W3MoSi8 (Cmmm): finding the biaxial strain in the (010) plane that gives a chosen volume per atom

I looked for the biaxial strain in the (010) plane at which W3MoSi8 (Cmmm) has a volume per atom of 13.39 Å³, allowing 0.04 Å³ either way, and used PBEsol in VASP 6.6.1 for every run. The settings are limited to 0, +1.2, +2.4 and +3.6 %, so any run has to use one of them.

At +1.2 %, the first run gave 13.62 Å³. The current value is too high. Stretching a crystal usually gives it more volume, so I chose 0 % as the next setting. It gave 13.36 Å³. Since this lies within the tolerance, no further runs were needed. The search took two runs in total. Between the runs, an interpolation puts the exact value of 13.39 Å³ at about +0.14 %.